**The volume per atom of LaTiFe4Si4 (C2/m) as a function of strain along [010] under uniaxial stress**

I sought the strain along [010] under uniaxial stress at which the volume per atom of LaTiFe4Si4 (C2/m) comes to 14.58 Å³ with a tolerance of 0.01 Å³, running PET-OMat-S calculations in UPET at several settings. The available data are limited to the settings -1.5, 0, +1.5 and +3 %.

At -1.5 %, the starting point, the result is 14.51 Å³.

The search has so far produced a value that is too low. As stretching a crystal usually gives it more volume, the setting to try next is 0 %. Its result is 14.58 Å³.

That is close enough to 14.58 Å³, and the search is complete.